Share of N replaced by C as a control parameter for the lattice parameter c of NbN (NiAs type)

The share of N replaced by C at which the lattice parameter c of NbN (NiAs type) equals 5.359 Å within 0.007 Å is sought. Calculations are carried out with PBE in VASP. No setting other than 0, 12.5, 50, 87.5 and 100 % can be used in a run.

At 50 %, a value of 5.477 Å is obtained in the first run. The value obtained so far lies above the target. To determine the direction in which to proceed, a run at 0 % is added, and 5.562 Å is obtained. The last step went in the wrong direction, so the next run is made on the other side, at 87.5 %. It gives 5.373 Å. Since the last change brought the value closer but not yet to the target, a run at 100 %, beyond the previous setting, is carried out and yields 5.355 Å. With this result inside the tolerance, the search is complete after four runs. An exact value of 5.359 Å is expected at roughly 97.2 %, as estimated by interpolation between runs.